Finding the share of O replaced by P that gives Y3TiO6 (P-62m) a chosen density of states near the Fermi level

The density of states near the Fermi level of Y3TiO6 (P-62m) is to be brought to 0.402 states/eV per atom, within 0.004 states/eV per atom, by choosing the share of O replaced by P. PBEsol calculations in VASP are used. Calculations are available only at 0, 5.56, 8.33 and 16.67 %.

At 5.56 %, the first result is 0.394 states/eV per atom.

The result is too low. A second run at 8.33 % shows the direction. It gives 0.370 states/eV per atom.

The step went the wrong way. At 0 %, on the other side, the value is 0.404 states/eV per atom.

The value is within the tolerance of the target, so the search stopped.

Each run described above is listed below. The rows follow the order of the runs.

| share replaced (%) | DOS within 0.4 eV of the Fermi level (states/eV per atom) |
|---|---|
| 5.56 | 0.394 |
| 8.33 | 0.370 |
| 0 | 0.404 |